Question: which biaxial strain in the (0001) plane brings the density of states near the Fermi level of TaSe2 (R-3m) to 0.538 states/eV per atom, within 0.005 states/eV per atom? Method: OFR2 in VASP. All calculations start from structures that had been relaxed with r2SCAN+D3(BJ). Calculations can be run at -1.6, -0.8, 0, +0.8 and +1.6 % and at no other settings.

At 0 %, the first result is 0.560 states/eV per atom. This is too high. One run does not show which way to go, so a second run is made at -1.6 %. It gives 0.523 states/eV per atom. The last two points, joined by a straight line, meet the target at about -0.95 %. The closest setting on offer is -0.8 %. There the value is 0.538 states/eV per atom. This is within the tolerance of the target. The search ends.

The table below lists every run in chronological order.

\begin{tabular}{lr}
\hline
strain (\%) & DOS within 0.2 eV of the Fermi level (states/eV per atom) \\
\hline
0 & 0.560 \\
-1.6 & 0.523 \\
-0.8 & 0.538 \\
\hline
\end{tabular}